## Dependence of the Drude plasma energy of MoP (WC type) on biaxial strain in the (10-10) plane

A target Drude plasma energy of 5.146 eV, with a tolerance of 0.010 eV, is set for MoP (WC type). The required biaxial strain in the (10-10) plane is located by calculations with PBE in VASP 6.6.1. Only the settings 0, +1.5, +3 and +4.5 % are available for runs.

The search is started at +3 %, where 5.237 eV is obtained. A second run at +4.5 % is needed, because the first value is too high and one run gives no direction. It yields 5.144 eV. With this, 5.146 eV is reached within the tolerance, and no further setting is tried. For exactly 5.146 eV, interpolation between the runs indicates a setting of about +4.47 %.